Films with (10-10) faces: screening for a given surface energy

I looked for a crystal among 15 films with (10-10) faces with a surface energy of 0.367 J/m², give or take 0.090 J/m². Each candidate was calculated in turn with PET-OMat-S in UPET. Earlier calculations already give the mean nearest-neighbour distance for all candidates. Here they are:

| candidate | crystal structure | film | mean nearest-neighbour distance (Å) |
|---|---|---|---|
| TaAl(10-10) | R-3m | 5.1 Å | 2.73 |
| Mg2CdO3(10-10) | P-3m1 | 10.8 Å | 2.05 |
| MgGaAu2(10-10) | P6_3/mmc | 11.4 Å | 2.68 |
| CrMoN2(10-10) | P6_3/mmc | 7.2 Å | 2.02 |
| Sc2InN3(10-10) | P-3m1 | 8.5 Å | 2.10 |
| NbS(10-10) | NiAs type | 16.9 Å | 2.50 |
| TiSe(10-10) | NiAs type | 8.7 Å | 2.52 |
| TiTaAlC(10-10) | P-3m1 | 5.3 Å | 2.26 |
| Ta2GaC(10-10) | P6_3/mmc | 13.4 Å | 2.31 |
| SnPb2Te2Se(10-10) | P-3m1 | 3.9 Å | 2.94 |
| PtTe2(10-10) | CdI2 type | 10.5 Å | 2.68 |
| NbN(10-10) | NiAs type | 5.0 Å | 2.15 |
| Ta2V3Si(10-10) | P6_3/mmc | 12.7 Å | 2.55 |
| CoNi2Si6(10-10) | P-3m1 | 13.2 Å | 2.30 |
| V2AlC(10-10) | P6_3/mmc | 7.6 Å | 2.16 |

For films with (10-10) faces, earlier results point to a pattern: a larger mean nearest-neighbour distance usually comes with a lower surface energy. That is what I went by here. First candidate: CrMoN2(10-10), with 1.814 J/m². Too high. I moved to TiSe(10-10), whose mean nearest-neighbour distance is larger at 2.52 Å, and got 0.645 J/m². To bring the value down I chose Ta2V3Si(10-10), with a larger mean nearest-neighbour distance (2.55 Å). It gives 2.595 J/m². Ta2V3Si(10-10) broke the rule of thumb, moving away from the target, so mean nearest-neighbour distance is only a rough guide. The search continued. To bring the value down I chose SnPb2Te2Se(10-10), with a larger mean nearest-neighbour distance (2.94 Å). It gives 0.401 J/m². This crystal is the match, and the search is finished after four runs.